The mean nearest-neighbour distance of K3Ca2SbO6 (Fddd) was to be brought to 2.253 Å, within 0.001 Å, by choice of the strain along [010] under uniaxial stress. The runs used MACE-MPA-0+D3(BJ) in MACE 0.3.16. The set of settings was fixed in advance at -3.6, -2.4, -1.2 and 0 %, so runs could be made at these values only.

At −1.2 %, the first run gave 2.250 Å. The value so far was too low. Since stretching a crystal usually moves its atoms apart, the next run used 0 %, which gave 2.253 Å. With this the target was reached within the tolerance. The search took two runs in total.